At which pressure does La2PdO4 (I4/mmm) reach a lattice parameter a of 4.066 Å, within 0.003 Å? I worked this out with PBE calculations in CP2K. The setup allows runs at 0, 2, 4, 6 and 8 GPa, but not at any other setting.

At 0 GPa, the first result was 4.109 Å.
With the current value too high, and given that pressure usually shortens the lattice parameters, the sensible next step was 2 GPa. It produced 4.093 Å.
From a linear estimate through the last two runs, the target should be at about 5.4 GPa. At 6 GPa, the nearest available setting, the result was 4.065 Å.
Since that falls inside the tolerance, no further runs were needed. In total it took three runs.